## Which of the crystals of space group Pmm2 that contain hafnium has the wanted density of states near the Fermi level?

r2SCAN calculations in VASP, done one candidate at a time, are used to find which of 15 crystals of space group Pmm2 that contain hafnium has a density of states near the Fermi level within 0.02 states/eV per atom of 0.67 states/eV per atom. The atomic positions and cell shapes had already been relaxed with PBEsol, not with the method used for these calculations.

The mean atomic mass of each candidate is already known and is listed below.

<table>
<tr><th>candidate</th><th>mean atomic mass (u)</th></tr>
<tr><td>Hf3Nb</td><td>157</td></tr>
<tr><td>HfTiCuBi3</td><td>153</td></tr>
<tr><td>HfTi</td><td>113</td></tr>
<tr><td>ZrHf3Si2Ge2</td><td>104</td></tr>
<tr><td>Hf3Zn</td><td>150</td></tr>
<tr><td>ZrHf2Al</td><td>119</td></tr>
<tr><td>ZrHf3</td><td>157</td></tr>
<tr><td>HfTiCuSb3</td><td>109</td></tr>
<tr><td>HfTi3C2N2</td><td>47</td></tr>
<tr><td>Hf2TiCrN4</td><td>64</td></tr>
<tr><td>HfVSiGe</td><td>83</td></tr>
<tr><td>HfFeCoNi</td><td>88</td></tr>
<tr><td>Hf3Ta</td><td>179</td></tr>
<tr><td>HfSi3Ge2C2</td><td>54</td></tr>
<tr><td>HfW3Si4</td><td>105</td></tr>
</table>

For crystals of space group Pmm2 that contain hafnium, earlier results suggest that the density of states near the Fermi level is mostly higher where the mean atomic mass is higher. We use this as a guide.

The search begins with ZrHf3Si2Ge2, for which the density of states near the Fermi level is 0.37 states/eV per atom. This is too low, so we move to a crystal with a higher mean atomic mass: ZrHf3, with 157 u. It gives 0.68 states/eV per atom. This crystal therefore meets the target of 0.67 states/eV per atom, and the search is complete.